## A target density among crystals that contain sulfur

Among 12 crystals that contain sulfur, we look for one whose density is 4.67 g/cm³, allowing 0.10 g/cm³. Each candidate's density is calculated in turn using PBEsol in VASP 6.6.1. What we know beforehand is the mean atomic mass of every candidate, listed here:

| candidate | mean atomic mass (u) |
|---|---|
| Mg2Zn2SeS3 (R3m) | 44.32 |
| Mg3ZnBe2Cd2S8 (P2) | 39.85 |
| In2S3 (P6_1) | 65.16 |
| KLiTa2S6 (Cmmm) | 60.03 |
| Y4Sb2S3 (P-6m2) | 77.26 |
| Zr2SeS (Imm2) | 73.37 |
| Zn3Se2S (R3) | 64.36 |
| LaTiSO2 (P4/mmm) | 50.17 |
| AlInCdTe2S2 (C2) | 81.93 |
| NaAlAgBS4 (I-4) | 37.11 |
| Cu2ZnSnS4 (P-42m) | 54.93 |
| Mg4CdSe2S3 (R3m) | 46.38 |

Within crystals that contain sulfur, those with a higher mean atomic mass have in earlier results mostly shown a higher density, so the mean atomic mass serves as a guide when choosing among the candidates.

For the first candidate, Y4Sb2S3, the calculation gives 4.83 g/cm³. That is too high, so the next candidate should have a lower mean atomic mass: Zr2SeS, with 73.37 u, which gives 6.62 g/cm³. With Zr2SeS, the value moved away from the target instead of towards it, which shows that the mean atomic mass is not the only factor. We continue the search. Since the result is above the target, we turn to a crystal with a lower mean atomic mass, namely Mg4CdSe2S3 (46.38 u). It gives 3.16 g/cm³. Drawing a straight line through the last two results, we expect the target near a mean atomic mass of 58.16 u. The closest remaining candidate is KLiTa2S6 (60.03 u), which yields 4.84 g/cm³. On a straight line through the last two points, the target corresponds to a mean atomic mass of about 58.65 u. We therefore take Cu2ZnSnS4, whose mean atomic mass of 54.93 u is the closest left, and obtain 4.69 g/cm³. This is the crystal we were looking for, so the search ends here after five runs.